Finding the share of Si replaced by Sb that sets the lattice parameter c of TiSi (Pnma)

The target is a lattice parameter c of 5.004 Å for TiSi (Pnma), within 0.006 Å. The setting to vary is the share of Si replaced by Sb. Each run uses SevenNet-l3i5 in SevenNet 0.13.0. The choice of setting is limited to 0, 6.25, 12.5 and 25 %.

First run: 6.25 %. Result: 5.024 Å. This is too high. One run does not show which way to go. So a second run is made at 25 %. It gives 5.134 Å. The last two runs give a straight line. It reaches the target at about 2.8 %. We run at 0 %, the nearest setting, and get 4.993 Å. The search ends without a match. 5.004 Å falls between the results of the neighbouring settings 0 % and 6.25 %, but neither is within the tolerance. The closest is 0 %, at 4.993 Å. Interpolating in a straight line gives about 2.2 %.

All runs described above are listed here in order.

\begin{tabular}{lr}
\hline
share replaced (\%) & c (Å) \\
\hline
6.25 & 5.024 \\
25 & 5.134 \\
0 & 4.993 \\
\hline
\end{tabular}